Which of the crystals of space group P2_1 has the wanted effective hole mass

This entry searches 9 crystals of space group P2_1 for one with an effective hole mass of 0.87 mₑ, within 0.06 mₑ. Candidates are calculated one by one with PBEsol in VASP 6.6.1.

Minimum direct gap for each candidate, from earlier calculations:

\begin{tabular}{lr}
\hline
candidate & minimum direct gap (eV) \\
\hline
ZnCd3Se4 & 0.6 \\
AlInAsN3 & 1.4 \\
Cs2HgI4 & 1.9 \\
Na5InSe2S2 & 1.7 \\
HfSnS4 & 0.9 \\
Ir2SbAsS2 & 1.5 \\
CaLiSiHO4 & 5.2 \\
Na5YSe2S2 & 2.6 \\
Ge4SnC & 0.5 \\
\hline
\end{tabular}

For crystals of space group P2_1, minimum direct gap and effective hole mass mostly rise together: a larger minimum direct gap, a larger effective hole mass. This guides which candidate comes next.

First candidate: Na5YSe2S2, with 1.83 mₑ. The result is above the target. ZnCd3Se4 has a smaller minimum direct gap (0.6 eV) and is tried next. It gives 0.18 mₑ. By a straight line through the two latest results, the target lies near a minimum direct gap of 1.4 eV. AlInAsN3 is closest among the rest, at 1.4 eV, and gives 1.63 mₑ. A straight line through the last two results puts the target at a minimum direct gap of about 1.0 eV. Of the candidates left, HfSnS4 comes nearest, with 0.9 eV. It gives 1.13 mₑ. The search ended without a match after four runs. The results so far and the search rule place the wanted minimum direct gap between 0.6 eV and 0.9 eV. None of the untried candidates falls in that range. The closest result was that of HfSnS4, with 1.13 mₑ.